The volume per atom of NbSbTe4 (P-6m2) as a function of pressure, and where it hits the target

At which pressure does the volume per atom of NbSbTe4 (P-6m2) reach 26.8 Å³, within 0.1 Å³? We answer this with PBE+D3(BJ) calculations in the unnamed plane-wave code. The settings available for the runs are 0, 1, 2 and 4 GPa, and no others.

The first run, at 2 GPa, gives 26.2 Å³.

The value so far is too low. Since pressure lowers the volume per atom, we move to 1 GPa, which gives 26.8 Å³.

That result is close enough to the target of 26.8 Å³, and we stop after two runs.